Screening crystals of the CsCl type for a target maximum zone-centre phonon frequency without LO shift

Task: find which of 15 crystals of the CsCl type has a maximum zone-centre phonon frequency without LO shift of 46.9 cm⁻¹, within 6.0 cm⁻¹. Maximum zone-centre phonon frequency without LO shift calculated one candidate at a time with PET-OMat-S in UPET.

Candidates with their volume per atom, as calculated before:

```
candidate  volume per atom (Å³)
MnPt                     15.220
YHg                      25.849
WMo                      15.976
CsCl                     37.271
GdCu                     21.542
CoMo                     13.455
ZrCo                     16.280
RuGe                     13.984
ThSb                     28.823
MnRh                     13.902
CsI                      51.076
InRh                     16.971
ZrRh                     17.877
ScAl                     19.320
CaHg                     27.472
```

Previous results for crystals of the CsCl type: larger volume per atom, mostly lower maximum zone-centre phonon frequency without LO shift. Used to order the candidates. Start with MnRh: 216.6 cm⁻¹. Above target, so larger volume per atom next: CsCl, volume per atom 37.271 Å³, gives 73.9 cm⁻¹. Above target. The next candidate, CsI, has a larger volume per atom of 51.076 Å³ and returns 45.5 cm⁻¹. This crystal fits. No further candidates checked.